Using CP2K 2026.2 with PBE, we go through 13 crystals that contain silicon, one at a time, to find an elastic constant C11 of 214 GPa within 10 GPa.

For each candidate, the formation energy is known from earlier calculations and appears below.

```
candidate     structure  formation energy (eV/atom)
HgSiPN             P3m1                      0.1440
CoIr2Si6         I4/mmm                     -0.3975
BaSi2            P6/mmm                     -0.2683
SiPbO4            F-43m                     -1.3992
Hf5SiN8           F-43m                     -1.6007
SiPb3               R3m                      0.3800
SnSiO4            I-4m2                     -1.7831
HfNiSi     half-Heusler                     -0.8188
Si3Ge3Sn4           R3m                      0.1504
CoRuSi2          P4/mmm                     -0.4182
SiGe3             P-4m2                      0.0159
HfSiO4         I4_1/amd                     -3.1641
Pd2SiGe          P4/mmm                     -0.2143
```

Earlier results for crystals that contain silicon show that those with a higher formation energy mostly have a lower elastic constant C11. We use this to guide the choice.

Our first calculation is for Pd2SiGe, and it gives an elastic constant C11 of 162 GPa. Too low. We move to CoRuSi2, whose formation energy is lower at -0.4182 eV/atom, and get 355 GPa. Too high. We move to BaSi2, whose formation energy is higher at -0.2683 eV/atom, and get 55 GPa. With the result below the target, the next choice is CoIr2Si6, which has a lower formation energy of -0.3975 eV/atom. Its result is 219 GPa. With this result within the tolerance, we have found our crystal after four runs in total.